For GaBAs2 (P-4m2), we look for the biaxial strain in the (001) plane that brings the basal-plane lattice thermal conductivity at 300 K to 65.91 W/(m K), to within 0.50 W/(m K), using PET-MAD-S 1.6 calculations in UPET 0.3.1. The available settings are limited to -1, 0, +1 and +2 %.

The first run, at 0 %, gives 69.21 W/(m K). Since the result is above the target and one run cannot show the way, the next run is at +2 %. It comes out at 61.11 W/(m K). The last two runs, joined by a straight line, suggest about +0.8 %. At +1 %, the nearest setting on offer, the result is 65.72 W/(m K). This result is within tolerance, and the search is done.